Goal: a mean nearest-neighbour distance of 2.5175 Å for CdS (P6_3mc), within 0.0005 Å, by choosing the strain along [0001] under uniaxial stress. Method: PBEsol, run in GPAW 26.7.0. Runs are available only at -1.5, -0.75, 0, +0.75 and +1.5 %.

We begin at −0.75 %. The result is 2.5161 Å.

At this point the value is too low. A known fact helps here: stretching a crystal usually moves its atoms apart. It points the search toward 0 %. The value for 0 % is 2.5186 Å. −0.75 % and 0 % are neighbouring settings. The target of 2.5175 Å lies between their results. Neither result is within the tolerance. The closest run is 0 %, at 2.5186 Å. A straight line between the two results reaches the target at about −0.33 %.